### Search over strain along [11-20] under uniaxial stress for a target band gap in Ga3In5Se8 (P3m1)

Using LAK in VASP, the strain along [11-20] under uniaxial stress is varied until the band gap of Ga3In5Se8 (P3m1) lies within 0.010 eV of 1.115 eV. The crystal structures had been relaxed with r2SCAN+D3(BJ) before these calculations. Only the settings -1, 0, +1 and +2 % were available for the runs.

The search begins at 0 %, with a result of 1.229 eV. The result lies above the target. To find out which way to move, the next run is made at +1 %, which gives 1.156 eV.

The last two runs, joined by a straight line, point to about +1.6 %. The run is made at +2 %, the nearest available setting, with a result of 1.082 eV. Since the target of 1.115 eV falls between the results for +1 % and +2 %, and no setting lies between these two, no run can meet the tolerance. Setting +2 % gives the closest value, 1.082 eV. Interpolating linearly, the target would be reached at about +1.6 %.